**Which strain along [001] under uniaxial stress gives La3Ti2N3O4 (I-4m2) the wanted mean nearest-neighbour distance**

At what strain along [001] under uniaxial stress does the mean nearest-neighbour distance of La3Ti2N3O4 (I-4m2) reach 2.1189 Å, within 0.0006 Å? Calculations with PBEsol in VASP 6.6.1 answer this. No setting other than -1.5, -1, -0.5 and 0 % is open for a run.

First run: 2.1234 Å at -1 %.

So far the result is too high. Since stretching a crystal usually moves its atoms apart, the search moves to -1.5 %. The value there is 2.1191 Å. This lies close enough to the target of 2.1189 Å. The search stops after two runs.